The question addressed was at what biaxial strain in the (100) plane the density of AlAgS2 (I-42d) would be 3.77 g/cm³, with a tolerance of 0.01 g/cm³. It was answered by a series of BEEF-vdW calculations in VASP. No settings other than -2, -1, 0, +1 and +2 % could be used for the runs.

The search began at 0 %, where the result was 3.75 g/cm³. The current value was too low, and because stretching a crystal usually lowers its density, the search turned to the side this implied. At -2 % the result was 3.81 g/cm³.

A linear estimate put the target at approximately -0.7 %. The closest setting that could be used was -1 %, where the result was 3.77 g/cm³. This met the target of 3.77 g/cm³ within the tolerance, and no further runs were made.